Target: a minimum direct gap of 1.09 eV, within 0.10 eV. Candidates: 10 crystals of three elements. Method: LDA in VASP 6.6.1, one candidate at a time. Before these calculations, all structures had been relaxed with r2SCAN.

Each candidate's mean atomic mass is already known. It is listed below.

```
candidate  structure  mean atomic mass (u)
TaAlO4        I4_1md                 45.32
LiNbO3           R-3                 29.57
Al3GaO6          R-3                 24.67
TlPbBr3         Pnma                130.26
Sr3Si2As4       C2/c                 68.75
MgBeC4          Cmmm                 13.56
ZrSiC2           R3m                 35.83
Sr3Si2P4        C2/c                 49.21
CuSbS2          Pnma                 62.36
ScCuTe2        I-42d                 90.93
```

Earlier results for crystals of three elements show that those with a higher mean atomic mass mostly have a smaller minimum direct gap. This guides the choice.

We start with LiNbO3. It gives 3.93 eV. Above the target, so we move to a higher mean atomic mass. ScCuTe2 has 90.93 u and gives 1.14 eV. This is the crystal the search looked for.